The biaxial strain in the (0001) plane at which the band gap of ZrPCl (P3m1) reaches 1.638 eV, within 0.005 eV, was determined from LDA calculations performed with the unnamed code. The search is limited to the values -2.4, -1.2, 0, +1.2 and +2.4 %, at which calculations can be performed.

A value of 1.560 eV resulted from the initial run at 0 %.

A second run at +2.4 % was made to determine the direction, since the first value was too low. It yielded 1.641 eV.

The deviation from the target of 1.638 eV is smaller than the tolerance, and the search was stopped at this point.